At what strain along [100] under uniaxial stress does Ti2NbWO8 (Immm) reach a density of 6.207 g/cm³, within 0.005 g/cm³? To find out, I run calculations with r2SCAN in VASP. Runs are possible only at the following settings: 0, +1.5, +3 and +4.5 %.

I start at 0 %, which gives 6.297 g/cm³. The value so far is too high. Since stretching a crystal usually lowers its density, the next run moves to +1.5 %, which gives 6.264 g/cm³. A linear estimate from the last two points puts the target near +4.1 %. I run at +4.5 %, the closest setting, and get 6.204 g/cm³. This lies within the tolerance of the target, so the search ends here.